**NaMnO2 (P2/c): finding the biaxial strain in the (010) plane that gives the wanted band gap**

We want the band gap of NaMnO2 (P2/c) to be 1.229 eV, give or take 0.006 eV. The setting we change is the biaxial strain in the (010) plane. Each run is a PBEsol calculation in Quantum ESPRESSO 7.5. Only a fixed set of settings can be run: -2.4, -1.6, -0.8 and 0 %.

We start at 0 %. The result is 1.271 eV. The first run sat at one end of the settings, and the value was too high. There is nowhere to go but the other way. So the next run uses -1.6 %, which gives 1.212 eV. A straight line through the last two runs reaches the target at about -1.14 %. The nearest available setting is -0.8 %. It gives 1.244 eV. Here the search ends without a match. Between the neighbouring settings -1.6 % and -0.8 %, the results bracket 1.229 eV. Neither is close enough. The closer one is -0.8 %, at 1.244 eV. A straight-line estimate puts the target at roughly -1.17 %.

The table below lists all of these runs, in the order they were made.

| strain (%) | band gap (eV) |
|---|---|
| 0 | 1.271 |
| -1.6 | 1.212 |
| -0.8 | 1.244 |